**Search among crystals of space group R3 for a target band gap**

To find which of 11 crystals of space group R3 reaches a band gap of 3.85 eV within 0.20 eV, the band gap is calculated for one candidate after another with PBE in Quantum ESPRESSO. Before these calculations, all structures were relaxed with PBEsol. The following table gives the known mean atomic mass of every candidate.

| candidate | mean atomic mass (u) |
|---|---|
| Mn2FeAuO6 | 45.87 |
| Al3InO6 | 29.18 |
| La3ScO6 | 55.77 |
| YGa2InO6 | 43.92 |
| Na4IBr3O12 | 32.53 |
| Ta3MoO6 | 73.48 |
| Ta3MoS6 | 83.12 |
| ZrZn2SiO6 | 34.61 |
| Ta3MoSe6 | 111.26 |
| Sc4AlGa3O12 | 30.40 |
| NaLiTaNbO6 | 39.98 |

In earlier results for crystals of space group R3, the band gap is mostly smaller when the mean atomic mass is higher. This is used to choose the next candidate.

For Mn2FeAuO6, the first candidate, the band gap comes out as 0.00 eV. This is too low, so the next candidate has a lower mean atomic mass: Al3InO6, with 29.18 u. It gives 3.75 eV. It matches the target of 3.85 eV. Search complete after two runs.